# A search over biaxial strain in the (100) plane for a given density in W3MoO12 (I4mm)

To see at which biaxial strain in the (100) plane W3MoO12 (I4mm) attains a density of 5.918 g/cm³, within 0.020 g/cm³, we run a sequence of calculations with PET-OMat-S in UPET. The calculations are limited to a fixed set of settings, namely -1.5, -0.75, 0, +0.75 and +1.5 %, and no values in between are available.

At 0 %, the starting point, the result is 6.085 g/cm³. The value so far is too high. Since stretching a crystal usually lowers its density, the next setting should lie on the side this indicates, and so we take +0.75 %, which gives 6.003 g/cm³. A straight line through the last two runs reaches the target at about +1.53 %. The nearest available setting is +1.5 %, and it gives 5.923 g/cm³. The result is close enough to the target of 5.918 g/cm³, and no further runs are needed.

It helps to have the runs side by side, so here they are in the order in which they were performed.

| strain (%) | density (g/cm³) |
|---|---|
| 0 | 6.085 |
| 0.75 | 6.003 |
| 1.5 | 5.923 |